Our question is which of 10 crystals that contain tungsten has a minimum direct gap equal to 1.31 eV, within a tolerance of 0.06 eV. We answer it by calculating one candidate at a time, with r2SCAN+rVV10 in the unnamed code. Before we begin, it is helpful to see the formation energy of each candidate. The values in the table come from earlier calculations.

| candidate | structure | formation energy (eV/atom) |
|---|---|---|
| WPbO4 | I4_1/a | −2.112 |
| ZnWO4 | I4_1/a | −2.058 |
| AlWO4 | C2/m | −2.760 |
| WPbSe4 | I4_1/a | −0.295 |
| W3MoSe8 | P-6m2 | −0.650 |
| WMoO4 | P-6m2 | −2.083 |
| WTe2 | R3m | −0.078 |
| Li2ZrWO6 | P4/m | −2.657 |
| W3Te5S | Cm | −0.213 |
| W2MoO9 | Cmmm | −2.172 |

Earlier results for crystals that contain tungsten show that those with a higher formation energy mostly have a smaller minimum direct gap. We use this trend to guide our choice.

We begin with WMoO4. Its minimum direct gap comes out as 1.46 eV. We are above the target, so we look for a higher formation energy. The choice falls on ZnWO4, with −2.058 eV/atom, which gives 2.56 eV. The value for ZnWO4 lies further from the target than before, so the formation energy cannot be the only consideration. We nevertheless continue with the search. We are above the target, so we look for a higher formation energy. The choice falls on W3MoSe8, with −0.650 eV/atom, which gives 1.32 eV. Since the value lies within the tolerance, this is the crystal we set out to find. In total the search required three runs.